Calculations with SCAN in VASP were used to determine the strain along [110] under uniaxial stress for which BeSe (zinc blende) reaches a transverse strain of 0.453 %, within 0.050 %. Calculations are available only at -2.4, -1.2, +1.2 and +2.4 %, so the answer is limited to these settings.

The search began at +1.2 %, where the value is −0.244 %. The value so far is too low, and since a crystal that is stretched in one direction usually shrinks across it, the next run moved to −2.4 %, which gave 0.470 %. That is close enough to the target, 0.453 %, and the search stops here after two runs.